# Screening crystals of space group R3m by minimum optical phonon frequency

Question: which of 13 crystals of space group R3m has a minimum optical phonon frequency of 25.2 cm⁻¹, within 5.0 cm⁻¹? The minimum optical phonon frequency is calculated with r2SCAN in the unnamed code, one candidate at a time.

Table: mean nearest-neighbour distance for each candidate, from earlier calculations.

```
candidate    mean nearest-neighbour distance (Å)
ZnO                                         1.97
ZnAl3GaCdO8                                 1.94
Ga8As4P3N                                   2.27
AlGa4N5                                     1.93
AlIn4P5                                     2.49
Mg5Te2S3                                    2.52
AlGa4P5                                     2.36
BaTiO3                                      2.05
Si3Ge4Sn                                    2.42
AgCSN                                       1.54
Mg2Cd3Te5                                   2.82
Sc3AlInN5                                   2.21
PbTiO3                                      1.98
```

Guide: among crystals of space group R3m, earlier results link a larger mean nearest-neighbour distance with a lower minimum optical phonon frequency in most cases. ZnO is calculated first and gives 57.7 cm⁻¹. The result is above the target. A larger mean nearest-neighbour distance is needed, so Sc3AlInN5 (2.21 Å) comes next and gives 104.3 cm⁻¹. Sc3AlInN5 does not follow the guide, as its result moved away from the target. So more than mean nearest-neighbour distance matters, and the search continues. Since the value is too high, the next candidate has a larger mean nearest-neighbour distance: Mg2Cd3Te5, with 2.82 Å. Result: 22.2 cm⁻¹. This is the crystal sought, and the search stops here after three runs.